Finding the crystal among crystals of space group I4/mmm with the wanted density

The aim here is to find, among 10 crystals of space group I4/mmm, one with a density of 16.27 g/cm³ to within 0.30 g/cm³. Each candidate gets its own SevenNet-0 calculation in SevenNet, one after the other. Below is the mean atomic mass for every candidate, known before the search starts.

\begin{tabular}{lr}
\hline
candidate & mean atomic mass (u) \\
\hline
SrAl4 & 39.11 \\
Hf2TiN3 & 74.48 \\
CaRh2P2 & 61.57 \\
NiCu2 & 61.93 \\
Nd2PdO4 & 65.56 \\
C & 12.01 \\
NbSi2 & 49.69 \\
MgPd2Pt5 & 151.57 \\
CaNi2As2 & 61.46 \\
Sc2SO2 & 30.79 \\
\hline
\end{tabular}

Among crystals of space group I4/mmm, a higher mean atomic mass has mostly gone with a higher density in earlier results, so that is our guide here.

Starting with C, we get a density of 3.32 g/cm³.

To bring the value up to the target, we chose a crystal with a higher mean atomic mass, namely MgPd2Pt5 at 151.57 u. The result is 16.07 g/cm³.

With that, we have found the crystal we wanted, and no further candidates need checking.